Exercise: which of 11 crystals with the zinc-blende structure has a cohesive energy of 1.268 eV/atom, within 0.100 eV/atom? The cohesive energy is calculated with Hartree-Fock in VASP, one candidate at a time. Before these calculations, the crystal structures were relaxed with AFQMC.

The candidates, with their known mean atomic mass:

```
candidate  mean atomic mass (u)
GaAs                         72
BeSe                         44
SiC                          20
BeS                          21
BeTe                         68
ZnSe                         72
GaSb                         96
BN                           12
BeO                          13
PbTe                        167
BP                           21
```

Earlier results for crystals with the zinc-blende structure show mean atomic mass and cohesive energy mostly moving in opposite directions: a higher mean atomic mass, a lower cohesive energy. The next candidate is chosen accordingly.

Candidate 1 is BP, which gives 3.402 eV/atom.

Too high, so the next pick has a higher mean atomic mass: GaSb, 96 u, giving 1.404 eV/atom.

To bring the value down, we choose a higher mean atomic mass. PbTe has 167 u and gives 1.216 eV/atom.

This crystal meets the tolerance and ends the search.